Screening crystals of space group P-6m2 for a target maximum atomic spin moment

Using the unnamed code with r2SCAN, I went through 11 crystals of space group P-6m2 one at a time to find one with a maximum atomic spin moment of 3.764 μB, within 0.100 μB. The geometries used here were relaxed with PBE first. Here is the density of states near the Fermi level for each candidate, taken from earlier calculations.

| candidate | DOS within 0.2 eV of the Fermi level (states/eV per atom) |
|---|---|
| La2Mn2N3Cl3 | 0.161 |
| Y2Mn2N3Cl3 | 0.135 |
| Mn2In2N3Cl3 | 0.129 |
| Sc2Mn2N3Cl3 | 0.136 |
| TiCo4Ge | 1.202 |
| Ru4SiGe | 0.865 |
| Sc2Ni2I3N3 | 0.285 |
| Sc2Co2N3Cl3 | 0.566 |
| Co3Ge2 | 0.884 |
| Co4GeSn | 1.518 |
| Ca3TiAs2C | 0.506 |

For crystals of space group P-6m2, previous results show the maximum atomic spin moment is mostly smaller where the density of states near the Fermi level is higher. We use this to pick the next candidate.

1. Candidate 1 is Y2Mn2N3Cl3, with a maximum atomic spin moment of 3.970 μB.
2. The result is above the target, so the next candidate should have a higher density of states near the Fermi level. Sc2Mn2N3Cl3 has 0.136 states/eV per atom and comes out at 3.727 μB.

That matches the target of 3.764 μB, and the search is done after two runs.